**The biaxial strain in the (0001) plane at which Si7Sn3 (R3m) reaches a chosen density**

The task is to find the biaxial strain in the (0001) plane at which the density of Si7Sn3 (R3m) reaches 3.947 g/cm³, within 0.007 g/cm³. We answer it with LDA calculations in CP2K 2026.2. Here the available settings are -0.75, 0, +0.75 and +1.5 %, and results exist for no others.

A first calculation at +0.75 % yields 3.902 g/cm³. We know that stretching a crystal usually lowers its density. With the value so far too low, this tells us to continue with 0 %, and that run yields 3.948 g/cm³. Since this lies within the tolerance of the target value, we stop here, having made two runs in total.